## A target band gap among crystals that contain zinc

Among 14 crystals that contain zinc, the task is to find a crystal whose band gap is 1.8 eV to within 0.1 eV. The band gap is calculated with HSE06@PBE, in GPAW 26.7.0, candidate by candidate. Each structure had first been relaxed with PBE. The mean atomic mass of each candidate is already known and is listed below.

| candidate | mean atomic mass (u) |
|---|---|
| MgZn3S4 (Pmm2) | 44 |
| Mg3ZnGe4O12 (C2) | 31 |
| ZnSiAs2 (I-42d) | 61 |
| Zn2SO4 (P2/c) | 32 |
| ZnCdPb4O6 (Cm) | 92 |
| Mg2ZnSi3N6 (Cm) | 24 |
| ZnCdSe2 (Pmn2_1) | 84 |
| Li4ZnCd3P4 (P-43m) | 46 |
| Mg3Zn5O8 (Imm2) | 33 |
| Ba3Zn3As2TeO14 (P321) | 48 |
| BaSrZn2N2F2 (P2_1/m) | 53 |
| ZnCd2TeS2 (Imm2) | 80 |
| Zn2CdTeSe2 (P3m1) | 88 |
| CaZnO2 (P-4m2) | 34 |

Earlier results suggest that, within crystals that contain zinc, the band gap is mostly smaller where the mean atomic mass is higher. This informs the next choice.

A first calculation, for Zn2SO4, gives 3.5 eV.

As the value is above the target, ZnSiAs2 is chosen next for its higher mean atomic mass of 61 u. It yields 1.6 eV.

The straight line through the two latest results meets the target at a mean atomic mass near 58 u. The next candidate, BaSrZn2N2F2 (53 u), returns 2.4 eV.

Search closed without a match. On the results so far and the rule guiding the search, the wanted crystal should have a mean atomic mass between 53 u and 61 u, but none of the untried candidates falls within that range. The nearest result was that of ZnSiAs2, at 1.6 eV.